This section asks what biaxial strain in the (001) plane brings the in-plane stress of Na2HgI4 (I-4) to 0.077 GPa. A tolerance of 0.020 GPa applies, and the calculations use r2SCAN in VASP 6.6.1. No settings other than -2, -1, +1 and +2 % can be run.

The first setting tried is -1 %. It gives -0.071 GPa. Because more stretching needs more tensile stress, the search can respond to a value that is too low in a definite way. It continues with +1 %. That run gives 0.074 GPa. With this value the target is reached within the tolerance. The search is complete.